**Matching a chosen electron affinity within films with (001) faces**

Runs with PBE in CP2K 2026.2 are made on 15 films with (001) faces, one candidate at a time, to find one with an electron affinity of 3.92 eV to within 0.20 eV. Before these calculations, all structures were relaxed with PBEsol. For each candidate, the band gap from previous calculations is listed below.

| candidate | crystal structure | film | band gap (eV) |
|---|---|---|---|
| CsBSe3(001) | P2_1/c | 5.9 Å | 1.6 |
| NbNO(001) | P2_1/c | 5.1 Å | 1.7 |
| Si(001) | diamond | 21.7 Å, H-capped | 0.9 |
| TaInSe2S2(001) | P2_1/c | 12.7 Å | 0.3 |
| Na3PTeS3(001) | – | 14 Å, Te at the surface | 1.7 |
| ZnP2(001) | P4_32_12 | 9.2 Å | 1.4 |
| Co2GeSeS2(001) | P2_1 | 11.1 Å | 0.2 |
| Zr5Si5S4O16(001) | – | 13 Å, S at the surface | 1.4 |
| ZrTiO4(001) | I4_1/a | 5.2 Å | 3.2 |
| HfTiO4(001) | P-42_1m | 12.3 Å | 2.6 |
| ScInO3(001) | C2/m | 13.1 Å | 2.8 |
| Ba2SnO4(001) | – | 13 Å, Ba at the surface | 2.4 |
| YNbO4(001) | P2_1 | 15.8 Å | 2.6 |
| MnWO4(001) | P2/c | 10.0 Å | 1.1 |
| Ti2GeSnO8(001) | Immm | 9.8 Å | 1.3 |

Earlier results for films with (001) faces show that those with a larger band gap mostly have a smaller electron affinity, which guides the choice here.

1. We begin with Ba2SnO4(001). Its electron affinity is calculated as 1.23 eV.
2. Since that is too low, Si(001) is run next for its smaller band gap (0.9 eV). It gives 3.95 eV.

Si(001) meets the target with 3.95 eV, after two runs in all.